Task: among 11 crystals that contain silver, identify one whose formation energy is −0.4369 eV/atom to within 0.0600 eV/atom. The formation energy is obtained with PBEsol calculations in GPAW, one crystal at a time.

We begin with the volume per atom of each candidate, known from earlier calculations.

```
candidate   structure  volume per atom (Å³)
RbAgCl2        P4/mmm                27.040
In5AgSe8        F-43m                25.961
Cs2GaAgCl6     P4/mmm                26.429
Cu2AgBi         F-43m                17.331
In2AgAu2        P-3m1                20.654
InAgAu2Sn2       Immm                21.094
InAg           P4/mmm                19.674
KAgCl2          P-3m1                24.435
Ag3Au           P-6m2                16.813
FeAg3            Pmm2                15.562
InAgS2           Ama2                23.919
```

Earlier results for crystals that contain silver show that those with a larger volume per atom mostly have a lower formation energy. This guides the choice.

Starting with In2AgAu2, the calculated formation energy is −0.1897 eV/atom. Above target, so the next candidate has a larger volume per atom. This is InAgAu2Sn2, at 21.094 Å³, giving −0.1343 eV/atom. The result for InAgAu2Sn2 moved away from the target, against the rule of thumb, so the volume per atom is not all that counts. The search continues. Since the value exceeds the target, we choose a larger volume per atom: InAgS2 (23.919 Å³), which gives −0.3952 eV/atom. We have found the crystal matching −0.4369 eV/atom, after three runs.